# Finding the biaxial strain in the (001) plane at which ScAlN2 (C2/m) reaches a target band gap

At which biaxial strain in the (001) plane does the band gap of ScAlN2 (C2/m) come to 0.62 eV, within 0.01 eV? This was determined from PBEsol calculations in VASP. Only the settings 0, +1, +2 and +3 % are accessible in the present set of runs.

We started at 0 %, which gives 0.66 eV. +2 % was tried next, because the first run, made at the end of the range of settings, gave a value that was too high and left candidates on one side only. It gave 0.59 eV.

Linear estimation from the last two results places the target near +1.1 %, so we ran +1 %, which yields 0.62 eV. This lies within the tolerance, and the search for 0.62 eV ended after three runs.